This section looks for a gap between filled and empty levels of 6.8 eV, within 0.1 eV, among 11 point defects in crystals that contain chlorine. We compute the gap between filled and empty levels of each candidate separately, with r2SCAN+D3(BJ) in VASP 6.6.1.

The table below gives the distance to the site's neighbours of every candidate. These values come from earlier calculations.

| candidate | crystal structure | defect | mean distance to neighbours (Å) |
|---|---|---|---|
| Sn2AsPCl2 | Pm | 25% S | 2.563 |
| AgBiSCl2 | Cmcm | Zr-doped, cell of 30 atoms | 2.712 |
| Bi2BrClO2 | P4mm | Pb-doped, cell of 24 atoms | 2.387 |
| BeCl2 | Ibam | Br-doped, cell of 30 atoms | 2.185 |
| MgZnCl4 | P-4m2 | 6.25% Se | 2.392 |
| CuBiSCl2 | Cmcm | 16.7% Zr | 2.695 |
| ZnCd2Cl6 | P-3m1 | 25% Ga | 2.590 |
| SbI3Cl8 | P-1 | 11.1% Se | 2.456 |
| BiSCl | Pnma | 25% Sb | 3.012 |
| ZrNCl | R-3m | S-doped, cell of 24 atoms | 2.849 |
| AlClO | Pmmn | F-doped, cell of 24 atoms | 2.226 |

Among point defects in crystals that contain chlorine, earlier results link a larger distance to the site's neighbours to a smaller gap between filled and empty levels in most cases. This guides the search.

We start with SbI3Cl8 with 11.1% Se. The calculated gap between filled and empty levels is 0.5 eV. Too low. The next candidate should have a smaller distance to the site's neighbours. Br-doped BeCl2, at 2.185 Å, gives 6.8 eV. This is the crystal that was sought.